### Finding the biaxial strain in the (100) plane that gives MgGeP2 (I-42d) a wanted mean nearest-neighbour distance

Here we search for the biaxial strain in the (100) plane that gives MgGeP2 (I-42d) a mean nearest-neighbour distance of 2.3662 Å, within 0.0010 Å, using HSE06 in the unnamed code. Only the settings -2, -1, 0, +1 and +2 % are available for runs.

At +2 %, the first result is 2.3961 Å.
So far the result is too high. We know that stretching a crystal usually moves its atoms apart, so we move to +1 % and get 2.3897 Å.
A linear estimate from the last two runs points to about −2.7 %, so we run at −2 %, the closest setting, and get 2.3666 Å.
This meets the target within the tolerance, and the search ends.

For reference, the table gives every run in the order in which it was done.

| strain (%) | mean nearest-neighbour distance (Å) |
|---|---|
| 2 | 2.3961 |
| 1 | 2.3897 |
| −2 | 2.3666 |